The aim is to find the strain along [1-100] under uniaxial stress at which the volume per atom of Mg3Zn2O5 (R-3m) reaches 9.350 Å³, to within 0.007 Å³. This is determined from calculations with PBEsol in the unnamed plane-wave code. Results can only be obtained for -3, -2, -1 and 0 %.

The first run, at 0 %, gives 9.496 Å³. At this stage the result is too high. It is known that stretching a crystal usually gives it more volume, so the search moved to −1 %, which gave 9.448 Å³. A linear estimate from the last two runs puts the target at roughly −3.0 %. The closest setting available is −3 %, and it gives 9.355 Å³. The result is within the tolerance, and no further runs are needed.